## Searching crystals with the wurtzite structure for a given band gap

Here the question is which of 12 crystals with the wurtzite structure has a band gap of 2.057 eV, within 0.200 eV. To answer it, I calculate the band gap with LDA (VWN) in FLEUR MaX-R8.1, one crystal at a time. The crystal structures used here had already been relaxed with PBEsol. The mean atomic mass of each candidate is already known and is listed below.

```
candidate	mean atomic mass (u)
InAs	94.9
GaP	50.3
GaSb	95.7
CdO	64.2
InN	64.4
GeC	42.3
BeTe	68.3
LiF	13.0
SiGe	50.4
GaN	41.9
BP	20.9
AlN	20.5
```

I choose the next candidate using a trend from earlier results: in crystals with the wurtzite structure, a higher mean atomic mass mostly comes with a smaller band gap.

For GaP, the first crystal I calculate, the result is 1.215 eV.

The result lies below the target. Next I take GaN, with a lower mean atomic mass of 41.9 u, and obtain 1.945 eV.

This crystal meets the requirement, so no further candidates need to be checked.